Goal: find the biaxial strain in the (0001) plane at which the mean nearest-neighbour distance of MnCdO2 (R-3m) reaches 2.2775 Å, within 0.0020 Å. We run SevenNet-l3i5 calculations in SevenNet 0.13.0. The setup allows runs at -2.4, -1.2, 0, +1.2 and +2.4 % and at no other settings.

At +1.2 % the calculation returns 2.3026 Å.

We know that stretching a crystal usually moves its atoms apart. With the value too high, the next setting is 0 %, and it returns 2.2906 Å.

We fit a straight line to the last two runs, which hits the target near -1.3 %. The run at -1.2 %, closest to that, gives 2.2785 Å.

This meets the target of 2.2775 Å, so no further runs are needed.